# Finding a crystal with a chosen electron affinity among films that contain zinc

Among 12 films that contain zinc, we want the one that reaches an electron affinity of 4.0 eV, within 0.1 eV. We compute the electron affinity with PBEsol in VASP, one crystal after another. We know the band gap of every candidate from earlier calculations. The table shows them.

| candidate | crystal structure | film | band gap (eV) |
|---|---|---|---|
| Zn5Te3S2(11-20) | R3m | 6.1 Å | 1.72 |
| ZnCdTe2(11-20) | P3m1 | 6.6 Å | 1.92 |
| Mg3ZnCd2Te6(010) | Cm | 13.6 Å | 1.77 |
| ZnTl2GeSe4(100) | I-42m | 4.0 Å | 0.86 |
| MgZnCdTe3(10-10) | P6_3mc | 3.9 Å | 2.01 |
| Zn2CdO3(010) | Imm2 | 5.0 Å | 1.25 |
| La2ZnNiO6(11-20) | R-3 | 5.5 Å | 0.29 |
| ZnSe(110) | zinc blende | 13.9 Å | 1.65 |
| K4ZnAsP(11-20) | R3m | 8.5 Å | 0.33 |
| MnZnSe2(11-20) | P3m1 | 8.1 Å | 0.50 |
| ZnP2(001) | P4_32_12 | 9.2 Å | 1.37 |
| MgZn4Se4S(11-20) | R3m | 6.0 Å | 2.16 |

For films that contain zinc, earlier results tell us something useful: when the band gap is larger, the electron affinity is mostly smaller. So we let the band gap steer the search.

1. First up is MnZnSe2(11-20). It comes out at 4.5 eV.
2. That is too high, so we pick a crystal with a larger band gap: Zn2CdO3(010), at 1.25 eV, which gives 4.9 eV.
3. For Zn2CdO3(010), the value drifts away from the target, which tells us band gap is not the only thing that counts. We carry on with the search. Since we're above the target, we try MgZnCdTe3(10-10), with its larger band gap of 2.01 eV. It gives 3.4 eV.
4. If we draw a straight line through the last two points, the target sits near a band gap of 1.71 eV. The closest remaining candidate is Zn5Te3S2(11-20), at 1.72 eV, and it gives 3.8 eV.
5. A straight line through the last two results puts the target at a band gap of about 1.57 eV. Of the crystals left, ZnSe(110) comes nearest, at 1.65 eV, and gives 4.0 eV.

So this is the crystal we are looking for, and we stop after five runs.